Which biaxial strain in the (001) plane brings the strain normal to the plane of Ba2NbFeO6 (P4/mmm) to 1.642 % within 0.300 %? Runs with PBEsol in GPAW 26.7.0 answer this. Calculations exist for -3, -1.5, +1.5 and +3 % and for no other settings.

First run: +3 %, giving −2.902 %. The value so far is too low. Since a crystal that is stretched in a plane usually gets thinner across it, the next setting is +1.5 %. It gives −1.385 %. A straight line through the last two runs reaches the target near −1.5 %. The closest available setting is −1.5 %, which gives 1.566 %. This is within the tolerance, so the search ends.